# Matching a target maximum atomic spin moment within crystals of space group Imm2 that contain iron

I search 10 crystals of space group Imm2 that contain iron for a maximum atomic spin moment of 2.21 μB, within 0.03 μB, calculating each candidate in turn with PBE in VASP.

Earlier calculations provide the volume per atom for all candidates, as follows.

```
candidate   volume per atom (Å³)
MgCr4FeO8                  10.55
LuAl7Fe5                   14.25
YFe6Co5W                   12.73
Fe2CoNi2                   11.24
Ta6V3Fe3C2                 13.73
YVFe11                     12.80
LuMn4Al7Fe                 14.59
YTiFe11C                   12.47
YFe11Re                    12.89
LaFe9Co2Re                 13.28
```

For crystals of space group Imm2 that contain iron, earlier results link a larger volume per atom to a lower value of maximum atomic spin moment in most cases. I pick candidates with this in mind.

My first run is for YFe11Re, and the result is 2.49 μB. Too high, so I move to a larger volume per atom and pick LaFe9Co2Re (13.28 Å³). The result is 2.40 μB. Linear estimate from the last two runs: a volume per atom of about 14.10 Å³. Of those left, LuAl7Fe5 (14.25 Å³) is nearest and gives 2.20 μB. This is the crystal I was looking for, so the search ends here.